### Determination of the biaxial strain in the (001) plane that gives TiReSe2S2 (Pm) a prescribed in-plane stress

The aim is to establish the biaxial strain in the (001) plane for which the in-plane stress of TiReSe2S2 (Pm) lies within 0.300 GPa of 1.348 GPa. To this end, runs at several settings were made with PBE+D3(BJ) in GPAW. Calculations can be performed only at the following settings: -2, -1, +1 and +2 %.

The first run, at -2 %, gives -3.692 GPa. At this stage the result is too low. It is known that more stretching needs more tensile stress, and the search therefore moves to -1 %, where the value is -1.752 GPa.

On a linear estimate from the preceding two runs, the target should be met near +0.6 %. The next run is at +1 %, the nearest setting available, and gives 1.482 GPa. This result agrees with the target of 1.348 GPa within the tolerance, and the search ends after three runs.